At which biaxial strain in the (10-10) plane does the volume per atom of HfTaC2 (R-3m) come to 11.65 Å³, to within 0.02 Å³? Calculations with PET-OMat-S in UPET are used to find out. Runs are limited to -3, -2, -1 and 0 %.

The first run, at 0 %, gives 11.81 Å³. So far the value is too high. It is known that stretching a crystal usually gives it more volume. The next setting is therefore −1 %, which gives 11.64 Å³. This meets the target of 11.65 Å³ within the tolerance, and the search stops here. An interpolation between the runs places the exact value of 11.65 Å³ near −0.94 %.